The task is to find the pressure at which TaNbC2 (P-6) has a lattice parameter c of 6.0421 Å, within 0.0020 Å. The calculations are carried out with RPBE in GPAW. The runs are restricted to 0, 2.5, 5, 7.5 and 10 GPa, and no other settings can be used.

The first calculation is made at 7.5 GPa and gives 6.0252 Å.

At this stage the value is too low. We know that pressure usually shortens the lattice parameters, so we move to 5 GPa and obtain 6.0321 Å.

A linear estimate from the last two runs puts the target at about 1.4 GPa. The nearest setting we can use is 2.5 GPa, giving 6.0422 Å.

As this falls within the tolerance, we stop the search, having made three runs in total.